Sought is a crystal among 11 crystals of three elements whose minimum direct gap is 0.7 eV (within 0.1 eV). Candidates are calculated one after the other with PBE+D3(BJ), using GPAW 26.7.0. All structures had been relaxed beforehand, with PBE. For each candidate, the mean atomic mass is known beforehand. These values are listed here.

```
candidate,structure,mean atomic mass (u)
SiGeO4,C2,27
Cs2SnI6,Fm-3m,127
Si3GeO8,C2/m,24
PbGeO3,R32,66
NaAuF4,I4/mcm,49
GaAlP2,Pmn2_1,40
Rb3BrCl2,P-6m2,68
MgCd2Te3,P3m1,105
AlGa3O6,R3,33
Lu2ZnS4,spinel,78
Si2CN4,Aea2,18
```

Among crystals of three elements, a higher mean atomic mass has mostly been found together with a smaller minimum direct gap in earlier results. The choice of the next candidate was guided by this.

1. The first candidate is GaAlP2, for which 1.5 eV is obtained.
2. Too high a value is found, so the search moves to a higher mean atomic mass. For PbGeO3, with 66 u, 1.0 eV is obtained.
3. Following a straight line through the last two results, a mean atomic mass of about 82 u should fit. Lu2ZnS4, with 78 u, is the nearest remaining and gives 0.7 eV.

The target of 0.7 eV is met within the tolerance, so this crystal is the one that was looked for.